Aim: a crystal among 10 crystals that contain oxygen with a band gap of 5.61 eV, within 0.20 eV. Method: PBEsol in the unnamed code, one candidate at a time.

Known values of the shortest interatomic distance, from earlier calculations, for each candidate:

```
candidate    structure  shortest distance (Å)
Ga2O3             Cmcm                  1.946
Bi2SiO5         Cmc2_1                  1.616
SiO2            P3_221                  1.619
HgO        zinc blende                  2.250
TiO2            P2_1/c                  1.866
LaMnO3            C2/c                  1.957
Sc2Si2O7          C2/m                  1.619
SrAs2O6          P-31m                  1.848
ZrTiO4        P2_12_12                  1.884
TiO               C2/m                  1.971
```

Guide for the search: among crystals that contain oxygen, earlier results show that a larger shortest interatomic distance mostly comes with a smaller band gap. I start with SrAs2O6. Its band gap comes out as 3.62 eV. With the result below the target, I go to a smaller shortest interatomic distance and calculate SiO2 (1.619 Å). It gives 5.72 eV. This crystal is the one I was looking for, so the search ends here.